A band gap of 1.43 eV, within 0.20 eV, is to be found among 10 crystals of space group Cm. Calculations with HSEsol in VASP are carried out for one candidate at a time. Prior to these calculations, the structures had been relaxed with PBEsol.

Values of the mean atomic mass, known beforehand for every candidate, are collected in the following table.

| candidate | mean atomic mass (u) |
|---|---|
| RbKSe3 | 72.30 |
| La2SiGeO7 | 44.59 |
| Y2SiGeO7 | 35.50 |
| Zn2Cd3Te2S3 | 81.94 |
| AlGa3Sb4 | 90.40 |
| CuAgGeS3 | 56.70 |
| Si3GeC4 | 25.62 |
| ScGa2In3N6 | 51.08 |
| Ga2In4As3P3 | 76.37 |
| Sc2SiGeO7 | 27.51 |

Among crystals of space group Cm, earlier results indicate that the band gap is mostly smaller where the mean atomic mass is higher. The candidates are selected with this in mind.

As the first candidate, La2SiGeO7 is taken. Its band gap comes out as 5.93 eV. A crystal with a higher mean atomic mass is needed because the last value is too high. The choice falls on AlGa3Sb4 (mean atomic mass 90.40 u), which gives 0.96 eV. From a straight line through the two most recent results, a mean atomic mass of about 86.07 u is expected to meet the target. The next candidate is Zn2Cd3Te2S3, whose mean atomic mass of 81.94 u comes closest, and the result is 1.47 eV. This crystal is therefore the one that was sought, and the search ends.